Problem: which of 15 crystals of space group R3m has a transverse speed of sound of 3.43 km/s, within 0.09 km/s? The transverse speed of sound is calculated for one candidate at a time with PET-OMat-S in UPET.

For every candidate, the mean atomic mass is known in advance:

```
candidate   mean atomic mass (u)
CaLi4MgSi2                  18.5
ZrHf6C4N3                   89.4
CaFe4HgO8                   42.3
MgPbTeSe                   109.5
ZnPtP2                      80.6
Zn5SeS4                     53.4
CrWMoC2                     71.2
AlGaIn3N5                   51.1
TiWMoC2                     70.3
GaIn2AuSb4                 122.9
AlCoNi2                     50.8
MgSnTeSe                    87.4
TaNbSiC                     78.5
GeSn4Te4S                  109.0
Y3Sc3InN7                   43.9
```

Among crystals of space group R3m, earlier results show that the transverse speed of sound is mostly lower where the mean atomic mass is higher. This rule guides the search.

Starting with GaIn2AuSb4, the calculation gives a transverse speed of sound of 1.37 km/s. To bring the value up, the next candidate has a lower mean atomic mass: TiWMoC2 (70.3 u). It returns 3.45 km/s. Since this crystal meets the target, the search is complete after two runs.